Determination of the share of Si replaced by Hf that yields a prescribed band gap in Si3GeO8 (C2/m)

For Si3GeO8 (C2/m), the share of Si replaced by Hf giving a band gap of 4.771 eV within 0.090 eV is searched for, using r2SCAN as implemented in VASP. The geometries used here had been obtained beforehand by relaxation with PBEsol. The settings considered here are restricted to 0, 33.3, 66.7 and 100 %.

A first calculation at 100 % gives 3.011 eV.

The first calculation used the setting at one end of the range and gave a value below the target. The search was accordingly restricted to the remaining side, where 33.3 % yielded 3.468 eV.

The previous step fell short in the right direction. The next run is therefore made at 0 %, giving 4.781 eV.

The target is thus reached within the tolerance, and the search was completed after three runs.